Here it is shown how the strain along [001] under uniaxial stress can be found at which the uniaxial stress of In2AsP (P-4m2) equals 0.78 GPa to within 0.07 GPa. Each run is a calculation with GFN1-xTB in tblite. For this question, the settings at which runs can be carried out are -2, -1, +1 and +2 %, and no others.

A value of −0.69 GPa is found in the first run, which is made at −2 %. So far the result is too low. It is known that more stretching needs more tensile stress. Accordingly, −1 % is tried next, and −0.35 GPa is obtained.

From the last two runs, a straight line gives about +2.3 % for the target. The closest available setting, +2 %, is chosen, and 0.78 GPa is found. The required accuracy has been reached, and the search is finished with three runs.